This part looks for the pressure that gives MoP (WC type) a lattice parameter a of 3.211 Å, within 0.003 Å. All runs use PBEsol in GPAW 26.7.0. Calculations are only available at the following settings: 0, 2.5, 5 and 10 GPa.

The starting point is 10 GPa, with a result of 3.158 Å. So far the result is too low. We know that pressure usually shortens the lattice parameters, and that points the search toward 2.5 GPa. The run with 2.5 GPa gave 3.196 Å. From a straight line through the two latest points, the target should lie near -0.5 GPa. At 0 GPa, the nearest available setting, we get 3.210 Å. This meets the target of 3.211 Å within the tolerance, so no further runs are needed.